Volume per atom of Fe5Co3Ni2 (Cmmm) as a function of biaxial strain in the (001) plane

SevenNet-l3i5 calculations with SevenNet 0.13.0 locate the biaxial strain in the (001) plane giving Fe5Co3Ni2 (Cmmm) a volume per atom of 11.224 Å³ (tolerance 0.020 Å³). Calculations are available only at -1, 0, +1 and +2 %.

At 0 %, the result is 11.265 Å³. With the value too high, the next step follows from physics: stretching a crystal usually gives it more volume. Hence -1 %, giving 11.190 Å³. Between the adjacent settings -1 % and 0 %, the result crosses the target of 11.224 Å³ without either falling within tolerance. -1 % is closest, with 11.190 Å³. Linear interpolation gives about -0.5 %.